Which of 10 crystals that contain cobalt reaches a Young's modulus of 133.64 GPa within 4.00 GPa? We answer this by calculating each candidate in turn with SevenNet-0 in SevenNet. Each candidate already has a calculated volume per atom, shown in the table.

```
candidate,structure,volume per atom (Å³)
Co2RhMo,P3m1,13.1
Ti2CoRuSb2,R3m,18.4
CoPdPt6Si8,Pm,14.9
Co4PdPt2Ir,P2/c,13.4
Co6PdPt,P4/mmm,12.1
CoPtSiGe,Pm,14.1
CoPt2RuSi4,Pm,14.0
CoAu5Sn6,P-3m1,22.6
Co2NiRh3,R32,12.7
Nb6CoRh,P-4m2,16.9
```

The choice follows a trend in earlier results for crystals that contain cobalt: a larger volume per atom usually comes with a lower Young's modulus.

Co2RhMo comes first and gives 107.81 GPa. Since the value lies below the target, we choose a smaller volume per atom and calculate Co6PdPt (12.1 Å³), which gives 131.54 GPa. This crystal is the one the search looks for, so it ends here.